### Finding the strain along [0001] under uniaxial stress at which CdZnS2 (P3m1) reaches a target band gap

We want a band gap of 1.172 eV for CdZnS2 (P3m1), within 0.007 eV. The setting to change is the strain along [0001] under uniaxial stress. All runs are PBEsol calculations in GPAW. The choice is limited to -1, 0, +1 and +2 %. A run at a setting in between is not possible.

The first run, at 0 %, gives 1.224 eV. We are above the target. To find the direction, we also run at -1 %. This gives 1.267 eV. By a straight line through the last two runs, the target lies near +1.2 %. The nearest setting is +1 %. It yields 1.176 eV. The value matches 1.172 eV within the tolerance, and no further run is needed.